Among 12 films with (010) faces, one is sought whose ionisation energy equals 8.955 eV within 0.100 eV. Each candidate is calculated in turn with HSE06@PBE in GPAW 26.7.0. All structures had first been relaxed using PBE, and these calculations start from the relaxed geometries.

For each candidate, the band gap has already been calculated. These values are given in the table that follows.

| candidate | crystal structure | film | band gap (eV) |
|---|---|---|---|
| GaAlSb2(010) | Cm | 4.4 Å | 1.7 |
| Ge2SnTe2S(010) | Cm | 6.3 Å | 0.9 |
| Si3Ge(010) | Imm2 | 12.9 Å, H-capped | 1.2 |
| Zn3CdHg2Se6(010) | Cm | 6.3 Å | 2.1 |
| GaAlN2(010) | Cm | 6.3 Å | 3.4 |
| Si2Sn(010) | Imm2 | 6.2 Å, H-capped | 1.7 |
| Au2S3(010) | Fdd2 | 7.2 Å | 1.0 |
| Ge2SiN4(010) | P2_1/m | 6.1 Å | 2.5 |
| ZnGeN2(010) | Pna2_1 | 16.2 Å | 2.8 |
| SiO2(010) | Cc | 13.2 Å | 3.5 |
| BaCa2F6(010) | Immm | 11.7 Å | 7.3 |
| MgZn3O4(010) | Cm | 4.9 Å | 3.6 |

The choice is guided by earlier results for films with (010) faces, in which a larger band gap was mostly accompanied by a higher ionisation energy.

Starting with Zn3CdHg2Se6(010), the search obtains an ionisation energy of 6.251 eV. Since the result is below the target, a crystal with a larger band gap is chosen next. This is BaCa2F6(010), whose band gap is 7.3 eV, and its result is 8.897 eV. That result is within the tolerance, so this is the crystal that was sought.